Among 11 crystals of space group Pm that contain arsenic, we seek one whose volume per atom is 30.8 Å³, within 0.4 Å³. Calculations with SevenNet-0 in SevenNet check the candidates one at a time. For each candidate, the table shows its known mean atomic mass.

| candidate | mean atomic mass (u) |
|---|---|
| AlInBiAs | 106.4 |
| B6Sb2AsP3 | 39.7 |
| In8Sb3As2P3 | 95.4 |
| In6Sb2AsP3 | 91.7 |
| InBSbAs | 80.6 |
| AlGa3As3P | 61.5 |
| Al3GaAs2P2 | 45.3 |
| Ga6Sb2AsP3 | 69.1 |
| Ga3In3Sb3AsP2 | 88.0 |
| Al2InBAs4 | 59.9 |
| Al6Sb2AsP3 | 47.8 |

Earlier results give a useful hint, at least for crystals of space group Pm that contain arsenic. The mean atomic masses and volumes per atom mostly move together. So a candidate with a higher mean atomic mass likely has a larger volume per atom. The first candidate is Al3GaAs2P2. Its volume per atom comes out at 22.2 Å³. Too low. InBSbAs has a higher mean atomic mass, namely 80.6 u, so it comes next. It gives 22.9 Å³. That is too low. So the next crystal should have a higher mean atomic mass. We pick AlInBiAs, with 106.4 u. It gives 31.0 Å³. This crystal is the one that was sought, and the search stops.